We are looking for a crystal with a formation energy of −2.69 eV/atom, within 0.10 eV/atom, among 12 crystals that contain barium. The formation energy of each candidate is calculated with PBE in GPAW, one by one. The table below gives the mean atomic mass, which is known for all candidates:

```
candidate	structure	mean atomic mass (u)
BaSr3Ta2In2O12	I4mm	59.2
Ba2RuSnO6	P4/mmm	59.0
BaLaAl2Ge2	Pmm2	79.2
Ba2LaNbO6	C2/m	60.2
K2BaS2	P-3m1	55.9
BaCaZr2O6	Cmmm	45.6
Ba2NbAlSe6	P4/mmm	86.8
BaNaZrBiO6	P4_2/mmc	55.7
BaSb2	P2_1/m	127.0
Ba2ScTaO6	P4/mmm	59.7
BaGe	Cmcm	105.0
BaSnS3	R3m	70.4
```

Among crystals that contain barium, a higher mean atomic mass has mostly gone together with a higher formation energy in earlier results. That helps decide which candidate to try.

First up is Ba2ScTaO6, and its formation energy is −3.11 eV/atom. Since the value falls short, we look for a higher mean atomic mass and choose BaSnS3, with 70.4 u. Its result is −0.70 eV/atom. Drawing a straight line through the last two points suggests a mean atomic mass of roughly 61.6 u. The nearest remaining candidate is Ba2LaNbO6 (60.2 u), which gives −3.01 eV/atom. Here the search runs out of options. The results and the rule behind the search agree that the mean atomic mass should lie between 60.2 u and 70.4 u, and no candidate we have not yet tried comes within those bounds. For comparison, Ba2LaNbO6 got closest, at −3.01 eV/atom.